I wanted to find the strain along [0001] under uniaxial stress at which HfTi2V2N5 (R-3m) has a mean nearest-neighbour distance of 2.0922 Å, give or take 0.0005 Å, and used PBEsol in VASP to get there. I can only run the calculations at -1.6, -0.8, 0, +0.8 and +1.6 %, so the answer has to come from one of those settings.

I started at 0 % and got 2.0944 Å. At this point the value is too high. Since stretching a crystal usually moves its atoms apart, I moved to -1.6 %, which gave 2.0902 Å.

Linearly, the last two runs point to about -0.84 %. I used -0.8 %, the nearest available setting, which comes out at 2.0922 Å. That meets the target within the tolerance, after three runs.

If it helps, all the runs mentioned above are collected below, oldest first.

```
strain (%),mean nearest-neighbour distance (Å)
0,2.0944
-1.6,2.0902
-0.8,2.0922
```